# Finding the share of Se replaced by S that gives Zn2TeSe (P-4m2) a target density

At which share of Se replaced by S does the density of Zn2TeSe (P-4m2) come to 5.28 g/cm³, within 0.02 g/cm³? To answer this, PBEsol calculations are run in VASP 6.6.1 at several settings. Only the settings 0, 25, 50, 75 and 100 % can be computed.

A first run is made at 0 %. It gives 5.58 g/cm³.
Because the first run was made at an extreme setting and came out too high, every remaining choice lies on one side of it. The workflow therefore moves to 50 %, and this run returns 5.38 g/cm³.
From the last two runs, a linear estimate puts the target at about 75 %. The run is made at 75 %, the nearest available setting, and gives 5.27 g/cm³.
With this result inside the tolerance, the workflow stops, having used three runs in total.

Here is the complete set of runs from this workflow, arranged by the order of execution.

```
share replaced (%)  density (g/cm³)
0                              5.58
50                             5.38
75                             5.27
```